# A target density among crystals that contain aluminium

We look for a crystal among 13 crystals that contain aluminium whose density is 3.34 g/cm³, to within 0.10 g/cm³. Candidates are calculated one by one with PET-OMAD-S in UPET 0.3.1. For all candidates the mean atomic mass is already known. It is listed here.

```
candidate	structure	mean atomic mass (u)
Al3GaAg4S8	C2	52.4
Al5Ru	Pmmm	39.3
Al2BP3	P3m1	26.3
AlGaInAs3	Fdd2	72.7
Al4AsPN2	P-42m	30.2
Zr2AlRh4Bi	R-3m	103.8
AlGa3InAs5	Cm	72.6
Y6AlInN8	P-42m	49.2
Al4AsP3	R3m	34.5
AlInSbP	Pmm2	73.6
AlP2	P6/mmm	29.6
AlGaIn3Sb5	Cm	105.0
Al3GaAs2P2	P-1	45.3
```

For crystals that contain aluminium, earlier results suggest that a higher mean atomic mass usually comes with a higher density, and the search follows this.

Starting with Al3GaAg4S8, we obtain 4.19 g/cm³.

Since the result exceeds the target, the next choice is Al5Ru, whose mean atomic mass of 39.3 u is lower. It yields 4.39 g/cm³.

Contrary to the rule of thumb, Al5Ru takes us further from the target. The mean atomic mass clearly does not decide everything, and we carry on. Since the result exceeds the target, the next choice is Al2BP3, whose mean atomic mass of 26.3 u is lower. It yields 2.51 g/cm³.

A linear estimate from the last two results points to a mean atomic mass of about 32.0 u. The closest candidate left is Al4AsPN2, at 30.2 u. It gives 3.30 g/cm³.

That is within tolerance: Al4AsPN2 gives 3.30 g/cm³. The search is finished after four runs.